Calculations with PBEsol in VASP, carried out for one candidate at a time, are used to find which of 13 crystals that contain copper has a formation energy of -0.341 eV/atom within 0.030 eV/atom. Values of mean nearest-neighbour distance for the candidates, obtained in earlier calculations, are collected in the table below.

\begin{tabular}{lrr}
\hline
candidate & structure & mean nearest-neighbour distance (Å) \\
\hline
Ga2CuAgTe2S2 & C2 & 2.406 \\
Co2NiCu & R3m & 2.427 \\
CuScO2 & P6\_3/mmc & 1.890 \\
Cu2SiSnP4 & I-4 & 2.280 \\
InNiCuPd & Pmmm & 2.649 \\
NaCu3O2 & R-3m & 1.882 \\
CrCuTe2 & P-3m1 & 2.745 \\
Cu3Ag3Sn2 & Amm2 & 2.710 \\
MnCu4HgGe2Te8 & Amm2 & 2.574 \\
Cu3AgI4 & P-43m & 2.609 \\
ZnCuS4 & P2\_1/c & 2.175 \\
In6Ni2CuAg3Au3 & R3 & 2.667 \\
In3Ni6Cu2Ag & P-6m2 & 2.504 \\
\hline
\end{tabular}

Earlier calculations on crystals that contain copper indicate that mean nearest-neighbour distance and formation energy mostly rise together: a larger mean nearest-neighbour distance usually accompanies a higher formation energy. The candidates are chosen accordingly. For the first candidate, In6Ni2CuAg3Au3, the calculation gives -0.067 eV/atom. Since the result is too high, In3Ni6Cu2Ag is chosen next for its smaller mean nearest-neighbour distance (2.504 Å). Its calculation yields 0.105 eV/atom. For In3Ni6Cu2Ag, the value departs from the target rather than approaching it. The mean nearest-neighbour distance thus accounts for only part of the variation, and further candidates are needed. As the result exceeds the target, the next candidate has a smaller mean nearest-neighbour distance. This is Ga2CuAgTe2S2, at 2.406 Å, which gives -0.345 eV/atom. With its result inside the tolerance, this crystal is the one sought, and no further candidates are examined.